# Matching the lattice parameter a of Pd (fcc) to a target value through the share of Pd replaced by Ir

Calculations with PBE in ABINIT 10.8.3 are used to find the share of Pd replaced by Ir at which Pd (fcc) has a lattice parameter a of 3.884 Å, to within 0.004 Å. No settings other than 0, 25, 50, 75 and 100 % were considered in the runs.

Starting at 50 %, a value of 3.895 Å is obtained. This is too high, and the direction of the required change is not known from one run, so a second run is made at 0 %. It gives 3.941 Å. The change moved the value away from the target. A run on the other side, at 75 %, gives 3.884 Å. This is within the tolerance, and the search is ended.